The aim is to determine the biaxial strain in the (0001) plane for which AlGaInN3 (P3m1) attains a band gap of 0.554 eV, within a tolerance of 0.006 eV. The calculations are carried out in Quantum ESPRESSO 7.5 with PBEsol. Calculations are available only at the following settings: 0, +0.75, +1.5 and +2.25 %.

At +1.5 %, the initial calculation yields 0.646 eV. Being too high, this value calls for a second run, since the direction cannot be inferred from one point. At +2.25 % the result is 0.681 eV. The straight line defined by the last two runs meets the target at approximately -0.47 %. The next run is therefore made at 0 %, the nearest available setting, giving 0.552 eV. This lies within the tolerance around the target of 0.554 eV, and the search ends after three runs.